Target: a minimum direct gap of 2.05 eV, within 0.10 eV. The candidates are 10 crystals of space group C2. Their minimum direct gap is calculated one by one with PBE+D3(BJ) in GPAW. Relaxation of the structures was done first, with PBE.

The mean atomic mass of every candidate is already known. It is listed below.

```
candidate    mean atomic mass (u)
K2Hg3Ge2S8                     72
Al2B3Sb5                       70
Si2GeO6                        25
K2Hg3Ge2Se8                    97
Al2B3As5                       46
AlGaN2O8                       21
Al7As4P3                       42
SiGeO4                         27
K2Hg3Ge2Te8                   123
SnSiO4                         35
```

Earlier results cover crystals of space group C2. In them, a smaller minimum direct gap usually accompanies a higher mean atomic mass. That trend guides which candidate comes next.

1. The search starts with SiGeO4. The result is 4.23 eV.
2. The result is too high. Next comes K2Hg3Ge2S8, with a higher mean atomic mass of 72 u. Its value is 2.06 eV.

That is the crystal looked for. No further candidates are needed.